Calculations with r2SCAN in GPAW, made one candidate at a time, are used to find which of 11 crystals of space group I-4m2 reaches a mean nearest-neighbour distance of 2.663 Å, within 0.010 Å.

For every candidate, the mean atomic mass is known in advance:

```
candidate,mean atomic mass (u)
SiGe5,65.21
AlIn2Sb2P,88.52
SiGe4Sn,72.89
Ga3Sb2As,87.94
MgCdCu4,65.15
Hg3Te2Se,155.99
SiGe2,57.78
GaIn2Sb2As,102.97
Cd3Te2Se,111.90
Zn3Te2Se,88.39
Ga3As2P,65.00
```

For crystals of space group I-4m2, past results indicate that the mean atomic mass and the mean nearest-neighbour distance tend to rise together. A higher mean atomic mass therefore points to a larger mean nearest-neighbour distance, which informs the next choice.

The first candidate is MgCdCu4, with a mean nearest-neighbour distance of 2.606 Å. The result falls short, pointing to a crystal with a higher mean atomic mass. We take SiGe4Sn, at 72.89 u, and obtain 2.481 Å. The result for SiGe4Sn is further from the target than before, against the rule of thumb, which means the mean atomic mass does not tell the whole story. The search goes on regardless. Since the value is below the target, a crystal with a higher mean atomic mass comes next. Cd3Te2Se, whose mean atomic mass is 111.90 u, yields 2.752 Å. Joining the last two results with a straight line gives a mean atomic mass of about 99.09 u for the target, and among the remaining crystals GaIn2Sb2As (102.97 u) lies nearest. Its result is 2.666 Å. This is the crystal being sought, so the search ends here.